# Reaching a chosen band gap in Mg4Zn3O7 (R-3m) by adjusting the biaxial strain in the (0001) plane

We determine the biaxial strain in the (0001) plane at which the band gap of Mg4Zn3O7 (R-3m) reaches 2.453 eV within 0.007 eV, using PBEsol calculations in VASP 6.6.1. Runs are available at -3, -2, -1 and 0 % and at no intermediate values.

Initially, at 0 %, the value is 2.350 eV. An initial calculation at the limit of the range gave a value below the target. Only settings in one direction are therefore left, and -1 % follows with 2.395 eV. The linear estimate from the last two runs is about -2.3 %. At -2 %, nearest to it, the result is 2.435 eV. The last step went the right way but not far enough, so -3 % is next. It gives 2.469 eV. The search ends without a match. Results for -3 % and -2 %, which are adjacent settings, bracket the target of 2.453 eV, but both fall outside the tolerance. Of the two, -3 % comes closest at 2.469 eV. Linear interpolation places the target near -2.5 %.